### The formation energy of crystals of space group Cm and how to select by it

Using PBEsol calculations in VASP, one crystal at a time, we look among 13 crystals of space group Cm for a formation energy of -2.79 eV/atom, within 0.10 eV/atom.

The table below lists, for each candidate, the volume per atom obtained in earlier calculations.

| candidate | volume per atom (Å³) |
|---|---|
| Na2HgSiTeSe3 | 27.157 |
| GaIn5Sb3As3 | 30.286 |
| MgTi2ZnO6 | 11.498 |
| Ga3Sb3As4P2 | 23.432 |
| Al5GaPN5 | 11.920 |
| MgZn2O3 | 11.857 |
| La2TaAsO8 | 12.686 |
| ScAl3GaInN6 | 11.941 |
| Zn4HgSe2S3 | 21.599 |
| Si8Ge3C | 19.751 |
| Ge6TeSe5 | 22.678 |
| Zn2CdTe2S | 26.606 |
| CoNiSnS4 | 17.735 |

For crystals of space group Cm, earlier results indicate that volume per atom and formation energy mostly rise together: those with a larger volume per atom tend to have a higher formation energy. We let this steer the search. We start with Si8Ge3C, for which the calculation gives 0.26 eV/atom. This is too high, so we turn to a crystal with a smaller volume per atom: MgTi2ZnO6, whose volume per atom is 11.498 Å³. It gives -2.70 eV/atom. We have therefore found the crystal we were looking for, after two runs in total.